The search looks for the share of S replaced by Se that brings the lattice parameter c of BaS2 (C2/c) to 9.17 Å within 0.02 Å, using PET-MAD-S 1.6 calculations in UPET. Each run must use one of the following settings: 0, 25, 50, 75 and 100 %.

At 50 %, the first calculation gives 9.26 Å. This is too high, and one run does not show which way to go, so a second run is made at 100 %. It gives 9.43 Å.

From a straight line through the last two results, the target lies near 24 %. At 25 %, the closest available setting, the result is 9.16 Å. With this result inside the tolerance, the search for 9.17 Å is complete.